Aim: among 14 crystals that contain oxygen, find one with a mean nearest-neighbour distance of 2.1954 Å, within 0.0100 Å. Candidates are calculated one by one with SevenNet-l3i5 in SevenNet 0.13.0. Below are the candidates and their already known mean atomic mass.

| candidate | structure | mean atomic mass (u) |
|---|---|---|
| AlGaO3 | R3c | 28.9 |
| Hf2VWO8 | Cmmm | 60.0 |
| Hf2SnO6 | P-3m1 | 63.5 |
| CsTi2InO6 | P4/mmm | 43.9 |
| Li7InO4 | Pmmm | 18.9 |
| SrCaHfTiO6 | Pmm2 | 45.0 |
| Tl2CO | P3m1 | 109.2 |
| Ca3CdO4 | P4/mmm | 37.1 |
| KTeSeO6 | Imma | 38.0 |
| NiO | R-3m | 37.3 |
| LiCuO | Cmcm | 28.8 |
| NbAlO4 | I-4m2 | 30.6 |
| Ga2O3 | C2/m | 37.5 |
| BaSrCu4O4 | I-4m2 | 54.3 |

For crystals that contain oxygen, earlier results link a higher mean atomic mass with a larger mean nearest-neighbour distance in most cases. That trend steers the choice of candidate.

Starting with LiCuO, the result is 1.8639 Å.

That is too low, so next comes a crystal with a higher mean atomic mass: Hf2SnO6, at 63.5 u. It gives 2.1924 Å.

That result meets the target of 2.1954 Å, and the search stops after two runs.